# TaWMoP3 (Amm2): setting the lattice parameter b by share of P replaced by As

The question is which share of P replaced by As brings the lattice parameter b of TaWMoP3 (Amm2) to 3.2539 Å, within 0.0070 Å. Calculations with LDA in VASP 6.6.1 answer it. Runs are possible only at 0, 33.3, 66.7, 83.3 and 100 %.

The search starts at 66.7 %. The result is 3.3040 Å. Too high. A probe at 0 % is needed to find the direction. It yields 3.2035 Å. Fitting a straight line to the last two points puts the target at about 33 %. The run at 33.3 %, the nearest option, gives 3.2535 Å. This meets the target of 3.2539 Å within the tolerance. The search stops after three runs.